For YTaO4 (P-4m2) we set out to find the pressure at which its change in volume per atom reaches −2.059 %, within 0.200 %, by calculation with PBEsol in SIESTA. Only the settings 4, 8, 12 and 16 GPa were available for runs, and no values between them have been computed.

The first run, at 16 GPa, gave −6.927 %.

After the first run, made at an extreme of the range, came out too low, the direction of the search was fixed, and the following run at 8 GPa produced −3.745 %.

Following a straight line through the previous two results, we expected to meet the target at about 3.8 GPa. The closest available setting, 4 GPa, gave −2.034 %.

The result matches the target of −2.059 % within the tolerance, and with three runs made the search was finished.

All of the runs described above appear in the next table, listed in the sequence in which they were made.

```
pressure (GPa)  change in volume (%)
16                            −6.927
8                             −3.745
4                             −2.034
```